Among 14 crystals that contain zirconium, one with a density of 4.131 g/cm³, within 0.300 g/cm³, was sought. Each candidate was calculated in turn with PBE in VASP. The table below lists the known mean atomic mass of each candidate.

| candidate | structure | mean atomic mass (u) |
|---|---|---|
| CaZrSO2 | P4/mmm | 39.07 |
| ZrTaC2 | P-4m2 | 74.05 |
| Sr3ZrSn2O9 | Cmmm | 49.03 |
| Zr2As3PS12 | Pm | 45.72 |
| Zr4HfO10 | R-3m | 46.89 |
| ZrTa | Cmmm | 136.09 |
| ZrRuN2 | P-3m1 | 55.08 |
| Sr3Zr2HfO9 | P4/mmm | 51.19 |
| BaZr2TiPb2O9 | P3m1 | 61.74 |
| ZrTiO4 | R-3m | 33.85 |
| ZrGeN2 | P-6m2 | 47.97 |
| ZrHfTiGeO8 | P2 | 43.18 |
| Mg4Zr2SiSnN8 | P1 | 33.66 |
| ZrHf2Nb2N5 | I4mm | 70.41 |

Previous results for crystals that contain zirconium indicated that the density mostly rose with the mean atomic mass, those with a higher mean atomic mass having a higher density. The search followed this. ZrHfTiGeO8 came first and gave a density of 5.587 g/cm³. This was too high, so a crystal with a lower mean atomic mass came next: Mg4Zr2SiSnN8, whose mean atomic mass was 33.66 u. It gave 4.171 g/cm³. This was the crystal that was sought, and the search stopped after two runs.